Among 12 crystals that contain cobalt, we want one with a Sommerfeld coefficient of 5.8 mJ/(K²·mol of atoms), accepting a deviation of up to 0.6 mJ/(K²·mol of atoms). The candidates are run one by one with PBEsol+DMFT in w2dynamics. The crystal structures were relaxed beforehand with PBEsol, a different method from the one used for these values. The calculations assume a paramagnet at 600 K. Previous calculations supply the maximum instantaneous d-shell moment of each candidate. They are summarised in the following table.

| candidate | structure | max. instantaneous moment of a d shell (μB) |
|---|---|---|
| CoPdPtRu | Pmmm | 1.705 |
| Co3Pd2 | P-3m1 | 1.775 |
| FeCo5 | P-62m | 2.229 |
| Zn2CdCo6Si3 | Cmmm | 1.319 |
| CaCo2O6 | P-31m | 1.987 |
| Fe5Co | P-62m | 1.872 |
| CaCoNiSn2 | I-4m2 | 1.450 |
| TiCo3 | Cu3Au type | 1.617 |
| BaCo2Ge2 | I4/mmm | 1.398 |
| Co5Cu3 | R-3m | 1.651 |
| CoPb | P6/mmm | 1.419 |
| Sc2AlCo | P4/mmm | 1.485 |

Within crystals that contain cobalt, earlier results link a larger maximum instantaneous d-shell moment to a larger Sommerfeld coefficient in most cases. This relation shapes the choice of candidates.

We started with Sc2AlCo, which gives 2.7 mJ/(K²·mol of atoms).

This falls short of the target. A candidate with a larger maximum instantaneous d-shell moment is needed, and TiCo3, with a maximum instantaneous d-shell moment of 1.617 μB, gives 5.7 mJ/(K²·mol of atoms).

With this value inside the tolerance, the search is complete and this crystal is the answer.